Task: find the pressure that gave Li16Sb2N8O (R-3) a lattice parameter a of 5.970 Å, to within 0.010 Å. The calculations were done with PET-OMat-S in UPET. Calculations were limited to the settings 0, 3, 6 and 9 GPa.

At 0 GPa, the first calculation gave 6.007 Å. Given a value that was too high, and given that pressure usually shortens the lattice parameters, the search moved to 6 GPa. The calculation returned 5.881 Å. Treating the last two results as lying on a straight line gave an estimate of about 1.8 GPa, so the next run was made at 3 GPa, yielding 5.939 Å. Between 0 GPa and 3 GPa there were no further settings to try. The target, 5.970 Å, lay between their results, and both missed it by more than the tolerance. The closest result was 5.939 Å, from 3 GPa. A linear interpolation reached the target at about 1.6 GPa.